### Selecting among crystals of two elements by their formation energy

Among 11 crystals of two elements, we look for one with a formation energy of -0.9728 eV/atom, within 0.0300 eV/atom, calculating the formation energy with BLYP in Quantum ESPRESSO for one candidate at a time. The mean nearest-neighbour distance of each candidate is known from earlier calculations and is listed below.

| candidate | structure | mean nearest-neighbour distance (Å) |
|---|---|---|
| VB2 | P6/mmm | 1.934 |
| HfN | rock salt | 2.295 |
| VN | rock salt | 2.085 |
| ZnO | wurtzite | 2.017 |
| ZrB2 | P6/mmm | 2.087 |
| ScN | rock salt | 2.277 |
| ZnO | rock salt | 2.189 |
| ZnO | zinc blende | 2.019 |
| ZnO | P4_2/mnm | 1.984 |
| ZrN | rock salt | 2.326 |
| TiN | rock salt | 2.149 |

In earlier results for crystals of two elements, candidates with a larger mean nearest-neighbour distance mostly had a lower formation energy, so we let the mean nearest-neighbour distance steer the search.

We begin with ScN, whose formation energy comes out at -1.9592 eV/atom.

To bring the result up, we pick a crystal with a smaller mean nearest-neighbour distance, namely VB2 (1.934 Å), and obtain -0.6192 eV/atom.

A linear estimate from the two latest results points to a mean nearest-neighbour distance around 2.025 Å, and ZnO (zinc blende) (2.019 Å) is the nearest candidate still left. It gives -1.5074 eV/atom.

From a linear estimate based on the last two results, the target corresponds to a mean nearest-neighbour distance near 1.968 Å. The closest remaining candidate is ZnO (P4_2/mnm) (1.984 Å), which yields -1.4961 eV/atom.

At this point the search ends without a match. Going by the results so far and the rule that guided the search, the crystal we are looking for should have a mean nearest-neighbour distance between 1.934 Å and 1.984 Å, yet none of the untried candidates falls in that range. The closest we came was VB2, with -0.6192 eV/atom.